At which biaxial strain in the (100) plane does the volume per atom of YScInN3 (I4mm) reach 12.978 Å³, within 0.040 Å³? Calculations with r2SCAN in the unnamed code are used to find it. The available settings are -2, -1, 0, +1 and +2 %, and runs at any other setting are not possible.

A first calculation at +2 % yields 13.364 Å³. Stretching a crystal usually gives it more volume. With the value too high, +1 % is the next setting, and it yields 13.168 Å³.

From the last two runs, a linear estimate gives roughly 0.0 %. The closest setting that can be used is 0 %. It yields 12.977 Å³. That meets the target of 12.978 Å³. Search complete.